## Picking from crystals that contain nitrogen the crystal closest to a target transverse speed of sound

We look among 10 crystals that contain nitrogen for one whose transverse speed of sound is 3.793 km/s, to within 0.100 km/s. Each candidate is calculated separately with PET-OMAD-S in UPET. For every candidate, the volume per atom is available from earlier calculations. They are listed below.

```
candidate   structure  volume per atom (Å³)
Zr2HfAlN         Cmcm                16.852
Mg2SiSnN4         I-4                12.249
Sc3GaIn4N8       P3m1                14.462
Y2Ga3InN6        P31m                14.190
YSc2N3           Immm                12.214
MgAl2GeN4         I-4                11.083
ZrHf3Ti2N6         Pm                10.790
TiN         rock salt                 9.280
Zr3HfAlN3       P-6m2                13.807
AlIn5As2N4         Cm                18.244
```

For crystals that contain nitrogen, earlier results point one way: a larger volume per atom mostly comes with a lower transverse speed of sound. The choice of candidate follows this. YSc2N3 first. Its transverse speed of sound is 5.308 km/s. The result is above the target, so we move to a larger volume per atom. Sc3GaIn4N8 has 14.462 Å³ and gives 3.014 km/s. On a straight line through the last two points, the target needs a volume per atom of roughly 13.699 Å³. Nearest among those left: Zr3HfAlN3, at 13.807 Å³. It gives 3.770 km/s. This crystal meets the condition, and the search ends here.